**Searching crystals that contain selenium for a given maximum zone-centre phonon frequency without LO shift**

Which of 11 crystals that contain selenium has a maximum zone-centre phonon frequency without LO shift of 903 cm⁻¹, within 20 cm⁻¹? The maximum zone-centre phonon frequency without LO shift is calculated with PET-MAD-S 1.6 in UPET, one candidate at a time. Below is the volume per atom for each candidate, as found in earlier calculations.

| candidate | structure | volume per atom (Å³) |
|---|---|---|
| ZnPbSe2 | P-4m2 | 30.220 |
| Cu6SeC | P-6m2 | 12.837 |
| Ge2SnTe2Se | P3m1 | 28.278 |
| Cd5Hg3SeS7 | P3m1 | 26.070 |
| Zn2Pb4Te5Se | Pm | 33.613 |
| HfTiSe4 | Cmmm | 24.209 |
| SrAgHSe | P4/nmm | 19.965 |
| Zn5Hg3SeS7 | P3m1 | 22.268 |
| LaYNi2Se6 | P4/mmm | 20.872 |
| Sn6Te2Se3S | C2/m | 28.696 |
| Sn4TeSe2S5 | Cm | 25.661 |

Among crystals that contain selenium, a larger volume per atom has mostly gone with a lower maximum zone-centre phonon frequency without LO shift in earlier results. The choice follows this trend.

The search starts with ZnPbSe2, which gives 172 cm⁻¹. The last result is too low. A smaller volume per atom points to SrAgHSe (19.965 Å³), which gives 894 cm⁻¹. After two runs, SrAgHSe reaches the target with 894 cm⁻¹.